At what strain along [0001] under uniaxial stress is the mean nearest-neighbour distance of Hg3Te2S (P3m1) equal to 2.6662 Å, within 0.0004 Å? We settle this with Stillinger-Weber calculations in LAMMPS. Only the settings -0.75, 0, +0.75 and +1.5 % can actually be computed here.

Our first calculation is at 0 %, and it gives 2.6610 Å. So far the result is too low. We know that stretching a crystal usually moves its atoms apart. That points us to +1.5 %, and this run gives 2.6664 Å.

That is within the tolerance, so the search ends here after two runs. Interpolated between the runs, the setting for exactly 2.6662 Å comes out near +1.444 %.